### Matching a required transverse speed of sound within crystals of space group Cmm2

A transverse speed of sound of 3.497 km/s, to within 0.100 km/s, is sought among 14 crystals of space group Cmm2. One candidate at a time is calculated with MACE-MPA-0 in MACE.

For each candidate, the mean nearest-neighbour distance from earlier calculations is given in the table below.

| candidate | mean nearest-neighbour distance (Å) |
|---|---|
| HfTiNb2O8 | 2.035 |
| AlIn3Sb2As2 | 2.632 |
| Zr2V3W4Mo | 2.648 |
| Hf2TiNbS8 | 2.428 |
| Ni3Pt5 | 2.630 |
| Ti2Cr2CN3 | 2.020 |
| Ba2CaTi3O9 | 2.050 |
| Hf2GeSnO8 | 1.994 |
| Cu2Ag2SO | 1.991 |
| TiSiSn2O8 | 1.896 |
| Si5Sn2C | 2.197 |
| ZrSiSn2O8 | 1.925 |
| ScHf2NbO8 | 2.039 |
| Hf2SiGeO8 | 1.879 |

In earlier results for crystals of space group Cmm2, the mean nearest-neighbour distance and the transverse speed of sound mostly change in opposite directions: a larger mean nearest-neighbour distance is accompanied by a lower transverse speed of sound. The choice of candidates follows this trend.

The first crystal calculated is Hf2SiGeO8, with a transverse speed of sound of 3.930 km/s.

Since the result is too high, a larger mean nearest-neighbour distance is required. The candidate Hf2GeSnO8 (1.994 Å) gives 3.513 km/s.

This crystal is accordingly taken as the one that was looked for, and no further crystals are examined.